## Target mean nearest-neighbour distance of SiGe (wurtzite) by varying the biaxial strain in the (0001) plane

At which biaxial strain in the (0001) plane does the mean nearest-neighbour distance of SiGe (wurtzite) reach 2.364 Å, within 0.002 Å? Calculations with Tersoff in LAMMPS answer this. The possible settings are -2.4, -1.6, -0.8 and 0 %, and no others.

At 0 %, the starting value is 2.400 Å. The current value is too high. Stretching a crystal usually moves its atoms apart, so -1.6 % is the next choice, and it gives 2.375 Å. A linear estimate from the last two runs puts the target at about -2.30 %, so we run the closest setting, -2.4 %, and get 2.364 Å. The target, 2.364 Å, is met within tolerance, and the search ends.